## Searching among films that contain aluminium for a prescribed surface energy

Among 12 films that contain aluminium, a crystal with a surface energy of 1.833 J/m² within 0.050 J/m² is sought. The candidates are calculated one after another with EAM in LAMMPS 22 Jul 2025.

Values of the mean nearest-neighbour distance are available from earlier calculations for all candidates and are collected in the table below.

| candidate | crystal structure | film | mean nearest-neighbour distance (Å) |
|---|---|---|---|
| Al2CoNi(001) | P2_1 | 13.7 Å | 2.3876 |
| MgAl(001) | P2/m | 15.1 Å | 2.8681 |
| AlMo3(010) | Immm | 4.4 Å | 2.7211 |
| Al5Ag(100) | C2/m | 14.1 Å | 2.8285 |
| Al3Ni2(0001) | P-3m1 | 14.6 Å | 2.4306 |
| TiAl(100) | P4/nmm | 7.0 Å | 2.7096 |
| AlFeCo2(110) | P4/mmm | 4.0 Å | 2.4594 |
| AlNi(001) | P2_13 | 9.3 Å | 2.4000 |
| Al3Cu2(11-20) | P-3m1 | 4.1 Å | 2.4662 |
| Al5Ni2(100) | C2/m | 8.9 Å | 2.4992 |
| AlAu4(10-11) | R-3m | 7.7 Å | 2.7498 |
| AlPb(100) | C2/m | 10.6 Å | 2.9606 |

Earlier results for films that contain aluminium show that those with a larger mean nearest-neighbour distance mostly have a lower surface energy. This trend was used to guide the choice of candidates.

1. The first crystal examined is Al3Cu2(11-20), and its surface energy is 1.087 J/m².
2. The result lies below the target. Accordingly, Al2CoNi(001), whose mean nearest-neighbour distance of 2.3876 Å is smaller, is calculated next and gives 2.630 J/m².
3. A straight-line estimate through the latest two results gives a mean nearest-neighbour distance of about 2.4282 Å. Of the candidates not yet calculated, Al3Ni2(0001) lies nearest, at 2.4306 Å, and yields 1.364 J/m².
4. Linear estimation based on the previous two results points to a mean nearest-neighbour distance of about 2.4147 Å. Accordingly, AlNi(001), with 2.4000 Å, is calculated next, giving 1.820 J/m².

The target of 1.833 J/m² is reached within the tolerance, and the search was completed after four runs with this crystal.